Control of the strain along [100] under uniaxial stress to set the density of Sr2HfTiO6 (Amm2)

The target is a density of 6.18 g/cm³ ± 0.01 g/cm³ for Sr2HfTiO6 (Amm2). The strain along [100] under uniaxial stress is varied and each setting is evaluated with MACE-MPA-0 in MACE. Calculations are available only at the following settings: -2.4, -1.2, 0, +1.2 and +2.4 %.

At 0 %, the initial calculation yields 6.15 g/cm³. The result so far is too low. Given that stretching a crystal usually lowers its density, -1.2 % is chosen next and yields 6.18 g/cm³. This agrees with the target within the tolerance. The search ends after two runs.